### Screening of crystals that contain cobalt for a target density

Calculations with r2SCAN+rVV10 in the unnamed code were performed for one candidate at a time, to identify which of 11 crystals that contain cobalt has a density of 8.0 g/cm³ within 0.2 g/cm³.

For all candidates, the mean atomic mass is already known and is given in the following table.

```
candidate	mean atomic mass (u)
Fe7Co (Fm-3m)	56.2
TaCo5 (C2/m)	79.3
TaCoTe2Se2 (P-6m2)	108.8
SrCo2O3 (Cmmm)	42.2
MgCoO3 (R-3)	26.2
CoNiPdIrSi8 (R3m)	53.4
CoPtSi2 (Pmc2_1)	77.5
FeCo3 (Cu3Au type)	58.2
Al4CoIr2 (R-3m)	78.8
Hf6Co3NiSi6 (Cm)	92.2
CoAuSi2 (Pmn2_1)	78.0
```

For crystals that contain cobalt, earlier results indicate that the density tends to be higher when the mean atomic mass is higher. This was used to select the next candidate. The calculation for SrCo2O3, taken first, yields 5.5 g/cm³. This is below the target, so a crystal with a higher mean atomic mass was chosen next: CoPtSi2, whose mean atomic mass is 77.5 u. It gives 9.8 g/cm³. Linear estimate: a mean atomic mass of about 62.7 u. Nearest remaining candidate: FeCo3, with 58.2 u. Result: 8.8 g/cm³. The result is too high. The next candidate, CoNiPdIrSi8, has a lower mean atomic mass (53.4 u) and gives 6.3 g/cm³. Since the value falls short of the target, Fe7Co was taken next because of its higher mean atomic mass of 56.2 u. The result is 7.9 g/cm³. With this result within the tolerance, the search is complete. It required five runs.